Adjusting biaxial strain in the (001) plane to set the band gap of TiZnCdSe4 (I-4)

The question is at which biaxial strain in the (001) plane the band gap of TiZnCdSe4 (I-4) equals 0.71 eV, to within 0.02 eV. It is answered by PBEsol calculations carried out in VASP 6.6.1. Runs are available only at the following settings: -3, -1.5, 0, +1.5 and +3 %.

Starting at −3 %, the result is 0.59 eV. The initial run, at the outermost available setting, gave a value that is too low. One side of the range is left. 0 % is tried next and yields 0.76 eV. The last two results, joined by a straight line, put the target near −0.9 %. The run is made at −1.5 %, the closest available setting, and gives 0.68 eV. Result of the search: no suitable setting. The target value 0.71 eV lies between the results for the neighbouring settings −1.5 % and 0 %. Of these, −1.5 % is closer, at 0.68 eV. Interpolating linearly between them places the target near −0.9 %.

All runs described above are listed below in order of execution.

```
strain (%)  band gap (eV)
−3                   0.59
0                    0.76
−1.5                 0.68
```